**Screening of crystals that contain phosphorus for a target effective electron mass**

I wanted to find out which of 13 crystals that contain phosphorus had an effective electron mass of 0.109 mₑ, within 0.020 mₑ. The candidates were calculated one at a time with LDA in ABINIT 10.8.3.

The following table gives the minimum direct gap of the candidates, which had been calculated earlier.

```
candidate     structure  minimum direct gap (eV)
AlP         zinc blende                    3.246
TaRuP      half-Heusler                    1.701
KCdP             P4/nmm                    0.599
GaIn2P3            Imm2                    0.818
YAlGa2P4             Pm                    1.124
GaIn2P3              Cm                    0.699
GaP         zinc blende                    1.894
ZrCoP      half-Heusler                    2.016
Al2BAsP2          I-4m2                    0.652
Al2InP2N          I-4m2                    0.331
BPO4                I-4                    7.783
Al2AsP              R3m                    2.123
B3AsP2             P3m1                    2.642
```

The choice was guided by earlier results for crystals that contain phosphorus, in which a larger minimum direct gap was mostly found together with a larger effective electron mass.

The search began with YAlGa2P4. Its effective electron mass came out as 0.401 mₑ. The value was too high. The next candidate therefore had a smaller minimum direct gap: Al2InP2N, with 0.331 eV, which gave 0.088 mₑ. The last two results, joined by a straight line, pointed to a minimum direct gap of about 0.384 eV. The next candidate was therefore KCdP, with 0.599 eV, and it gave 0.105 mₑ. This matched the target of 0.109 mₑ, and the search was stopped.